## Crystals that contain rubidium: a search by electronic permittivity

Among 9 crystals that contain rubidium, which one has an electronic permittivity of 2.3, within 0.1? I find out with PBE calculations in Quantum ESPRESSO 7.5, one crystal at a time.

Here is the band gap of each candidate, as known from previous calculations.

| candidate | band gap (eV) |
|---|---|
| Rb8SeS3 (Pm-3m) | 1.90 |
| Rb2ClF (P4/mbm) | 4.39 |
| RbCa4AsO3 (P-6m2) | 1.34 |
| Rb4PdPtC4 (C2/m) | 1.32 |
| RbBr (rock salt) | 4.19 |
| RbBrO3 (R3m) | 4.00 |
| CsRbSnCl6 (F-43m) | 2.51 |
| RbKIBr (P4/mmm) | 3.99 |
| CsRbSr2Cl6 (Amm2) | 5.20 |

I choose the candidates using a trend from earlier results: among crystals that contain rubidium, the electronic permittivity is mostly lower where the band gap is larger.

For CsRbSnCl6, the first candidate, I get an electronic permittivity of 2.7.

The result is above the target. I therefore choose RbKIBr, with a larger band gap of 3.99 eV, and get 2.6.

Since the value is too high, I move to Rb2ClF, whose band gap is larger at 4.39 eV. The result is 2.3.

With this result I have found the crystal I was looking for.